## Finding the strain along [001] under uniaxial stress at which GeO2 (rutile) reaches a wanted minimum optical phonon frequency

For GeO2 (rutile), we ask which strain along [001] under uniaxial stress gives a minimum optical phonon frequency of 84 cm⁻¹, with a tolerance of 1 cm⁻¹, and answer it with PBEsol runs in SIESTA. Runs can be performed at -3.6, -2.4, -1.2 and 0 %, but not at any intermediate setting.

The first calculation, at 0 %, yields 100 cm⁻¹. Starting from an extreme setting, the first result came out too high. This leaves the settings on one side only, and the next run, with -2.4 %, yields 93 cm⁻¹. The trend is right but the step was too short, so we run at -3.6 % and get 84 cm⁻¹. This is within the tolerance, so the search ends here after three runs.